### Choice of strain along [100] under uniaxial stress for a target mean nearest-neighbour distance of MnNiF4 (Cmmm)

The aim is to find the strain along [100] under uniaxial stress at which the mean nearest-neighbour distance of MnNiF4 (Cmmm) reaches 2.0335 Å, within 0.0006 Å. Calculations with PBE+U in SIESTA 5.4.2 are used. Only the settings -2.4, -1.6, -0.8 and 0 % are accessible to the calculations.

A first run at 0 % gives 2.0447 Å.
As the value is too high and stretching a crystal usually moves its atoms apart, the next run uses -1.6 %. The result is 2.0373 Å.
Fitting a straight line to the last two runs puts the target near -2.42 %. At -2.4 %, the nearest available setting, the result is 2.0332 Å.
This satisfies the target within tolerance, and the search ends.